This section finds the strain along [110] under uniaxial stress giving TeO2 (P4_12_12) an effective electron mass of 0.84 mₑ, within 0.01 mₑ, using r2SCAN calculations in VASP 6.6.1. Calculations are available only at -3.6, -2.4, -1.2 and 0 %.

Run 1: 0 %, result 1.00 mₑ. After the first run, at a boundary setting, the value exceeded the target. The search continues on the one remaining side with -1.2 %, which yields 0.93 mₑ.

A linear estimate based on the last two runs gives -2.7 %. The closest available setting is -2.4 %. It yields 0.88 mₑ. From the last two points, a straight line predicts the target at about -3.4 %. Running at -3.6 %, the nearest available value, gives 0.84 mₑ. This value meets the target within the tolerance, and the search is finished after four runs.